## Which of the crystals of space group Pmmm has the wanted density?

The task is to find, among 10 crystals of space group Pmmm, a crystal whose density is 10.44 g/cm³ to within 0.30 g/cm³. I run SevenNet-l3i5 calculations in SevenNet for one candidate after another.

The following list shows the mean atomic mass of all candidates, which is available before the search begins.

```json
[
  {"candidate": "CaCuSeO", "mean atomic mass (u)": 50},
  {"candidate": "Ti2AlCu", "mean atomic mass (u)": 47},
  {"candidate": "CaCuTeO", "mean atomic mass (u)": 62},
  {"candidate": "HfNb3O8", "mean atomic mass (u)": 49},
  {"candidate": "CaCuSO", "mean atomic mass (u)": 38},
  {"candidate": "NbCoNiIr", "mean atomic mass (u)": 101},
  {"candidate": "MnCoNiPd", "mean atomic mass (u)": 70},
  {"candidate": "MgCoO2", "mean atomic mass (u)": 29},
  {"candidate": "FeCoPt2", "mean atomic mass (u)": 126},
  {"candidate": "Zr3NbO8", "mean atomic mass (u)": 41}
]
```

For crystals of space group Pmmm, earlier results suggest that the density is mostly higher where the mean atomic mass is higher. I let this guide the search.

I start with CaCuSeO, whose density comes out as 4.40 g/cm³.

That is too low, so I turn to a crystal with a higher mean atomic mass: MnCoNiPd, whose mean atomic mass is 70 u. It gives 9.11 g/cm³.

To bring the value up, I go to a crystal with a higher mean atomic mass: NbCoNiIr (101 u). It gives 12.52 g/cm³.

The search ends without a match. The rule that guided it, together with the results so far, places the wanted mean atomic mass between 70 u and 101 u, and I have no untried candidate in that interval. Of the crystals I computed, MnCoNiPd came closest at 9.11 g/cm³.